This section determines the biaxial strain in the (001) plane at which Hf5NbC6 (C2/m) has a mean nearest-neighbour distance of 2.2911 Å, to within 0.0020 Å, using PBE calculations in VASP 6.6.1. I could run the calculations only at the following settings: -1.2, 0, +1.2 and +2.4 %.

A first run at +2.4 % resulted in 2.3185 Å.

The last result was too high, and because stretching a crystal usually moves its atoms apart, the following run used +1.2 %. It returned 2.3049 Å.

From a straight line through the previous two runs, I estimated about 0.0 %. The nearest setting available was 0 %, where the value came out as 2.2915 Å.

With this value inside the tolerance, I ended the search, having made three runs.